## Finding the share of As replaced by Sb that gives CdSiAs2 (I-42d) a wanted transverse speed of sound

Question: what share of As replaced by Sb gives CdSiAs2 (I-42d) a transverse speed of sound of 2.371 km/s, within 0.020 km/s? Runs at several settings with r2SCAN in VASP 6.6.1 answer it. Only the following settings can be run: 0, 25, 50, 75 and 100 %.

Starting at 25 %, the value comes out as 2.494 km/s. This is too high, and one run does not show which way to go, so a second run is made at 0 %. It gives 2.632 km/s. From the last two results, a straight line meets the target at roughly 47 %. The run at 50 %, the closest available, gives 2.368 km/s. The result falls within the tolerance. No further runs are needed.

Below is the full list of runs, in the same order as they were made.

```
share replaced (%),transverse speed of sound (km/s)
25,2.494
0,2.632
50,2.368
```